At what biaxial strain in the (110) plane does the density of GaBP2 (P-4m2) come to 3.841 g/cm³, to within 0.008 g/cm³? I looked for it with LDA, run in CP2K. At the moment the only settings I can compute are -1.2, 0, +1.2 and +2.4 %.

At 0 %, the first result is 3.893 g/cm³. The current value is too high. The relevant fact here is that stretching a crystal usually lowers its density. Following it, the next setting is +2.4 %. That run gives 3.783 g/cm³. A straight line through the last two runs reaches the target at about +1.1 %. The nearest available setting is +1.2 %, which gives 3.836 g/cm³. This one is within the tolerance. The search is finished.